I sought, among 9 crystals that contain aluminium, a crystal with a Young's modulus of 57 GPa within 4 GPa. The Young's modulus was computed with PBE in VASP, one candidate at a time. I begin with the mean nearest-neighbour distance of the candidates, known from earlier calculations and given in the table below.

```
candidate             mean nearest-neighbour distance (Å)
Al2Cu (antifluorite)                               2.5054
Al3Ga2As2P3 (Imm2)                                 2.4025
Sc2AlN3 (P-3m1)                                    2.1740
ScAlBi2O6 (P-6m2)                                  2.0650
K2NaAlAsP (Ima2)                                   2.8312
AlGa3Sb2As2 (Cm)                                   2.5433
Al2SeS (Pmn2_1)                                    2.3836
Al4GaSbAs4 (R3m)                                   2.5013
AlGaIn2Sb4 (Pmm2)                                  2.7527
```

In earlier results for crystals that contain aluminium, the mean nearest-neighbour distance and the Young's modulus have mostly moved in opposite directions, a larger mean nearest-neighbour distance going with a lower Young's modulus. I follow this trend in picking the next candidate. The search starts with K2NaAlAsP. Its Young's modulus is 38 GPa. This is too low, so I turned to a crystal with a smaller mean nearest-neighbour distance: AlGaIn2Sb4, whose mean nearest-neighbour distance is 2.7527 Å. It gives 58 GPa. This is the crystal I was looking for, so the search ends here, after two runs.